## Setting the pressure to obtain a target lattice parameter c for GaAlSb2 (P-4m2)

Our question concerns GaAlSb2 (P-4m2): what pressure brings its lattice parameter c to 6.13 Å, give or take 0.01 Å? To find out, we run PET-OMAD-S calculations in UPET. You are limited to the settings 0, 1, 2 and 4 GPa, and no runs can be made at values in between.

As a starting point we take 4 GPa, and the result is 5.99 Å. Since the value is too low and pressure usually shortens the lattice parameters, there is no need to test settings on the other side. The next run, at 2 GPa, produces 6.06 Å. A straight line through the last two runs reaches the target at about 0.0 GPa. The nearest available setting is 0 GPa, and it gives 6.13 Å. This lies within the tolerance of the target, so the search ends here.